Calculations with HSE03, carried out in VASP, are used to find the biaxial strain in the (11-20) plane at which MgSe (wurtzite) has a minimum direct gap of 3.37 eV, to within 0.03 eV. All calculations use structures relaxed beforehand with PBEsol. At settings other than 0, +1.5, +3 and +4.5 %, no runs could be done.

The search begins at 0 %, where the result is 3.44 eV.

The first run was made at one end of the available range of settings, and its value was too high. Only settings on one side therefore remain, and the next run, at +1.5 %, gives 3.37 eV. Since this value satisfies the tolerance, the search terminates after two runs.